## Crystals of space group I-42m that contain selenium screened by transverse speed of sound

Task: among 15 crystals of space group I-42m that contain selenium, find one with a transverse speed of sound of 1.634 km/s (tolerance 0.030 km/s). Method: PET-OMAD-S, in UPET, one candidate per run.

The table lists the mean nearest-neighbour distance of each candidate as obtained in earlier calculations.

| candidate | mean nearest-neighbour distance (Å) |
|---|---|
| Mg2AlCuSe4 | 2.45 |
| AlInTl2Se4 | 2.67 |
| GaCd2AgSe4 | 2.50 |
| Zn2AlAgSe4 | 2.44 |
| CdAg2SiSe4 | 2.42 |
| NbCu3Se4 | 2.39 |
| LiZn2InSe4 | 2.47 |
| Cu2ZnSnSe4 | 2.42 |
| Mg2AlAgSe4 | 2.47 |
| Zn4TeSeS2 | 2.39 |
| ZnCu2SiSe4 | 2.35 |
| TlCd2AgSe4 | 2.62 |
| MgAg2SnSe4 | 2.58 |
| Zn2InAgSe4 | 2.49 |
| AlCd2AgSe4 | 2.49 |

Among crystals of space group I-42m that contain selenium, a larger mean nearest-neighbour distance has mostly gone with a lower transverse speed of sound in earlier results. The choice of candidate follows this trend.

First, Zn2InAgSe4. Result: 1.946 km/s.

The result exceeds the target. Next: MgAg2SnSe4, whose mean nearest-neighbour distance is larger (2.58 Å). Result: 1.639 km/s.

The result matches the target 1.634 km/s, so this is the crystal looked for. The search stops after two runs.